## Which of the crystals of space group R3c has the wanted formation energy

The target is a formation energy of -3.37 eV/atom, within 0.04 eV/atom. There are 9 crystals of space group R3c to choose from. Each is calculated in turn with RPA@r2SCAN in VASP. Before these calculations, the structures had been relaxed with r2SCAN. The following table lists the candidates with their mean atomic mass, known beforehand.

```
candidate	mean atomic mass (u)
CaTiO3	27.19
ZnSiO3	28.29
ZnGeO3	37.20
AlGaO3	28.94
VGaO3	33.73
AlBiO3	56.79
YGaO3	41.33
MgTiO3	24.03
ScAlO3	23.99
```

Earlier results for crystals of space group R3c show a trend. Those with a higher mean atomic mass mostly have a higher formation energy. We use this to guide the choice.

The search begins with ScAlO3. Its formation energy is -3.58 eV/atom.

This is too low, so the next candidate has a higher mean atomic mass: CaTiO3, with 27.19 u. It gives -3.37 eV/atom.

The value fits the target within the tolerance. The search ends after two runs.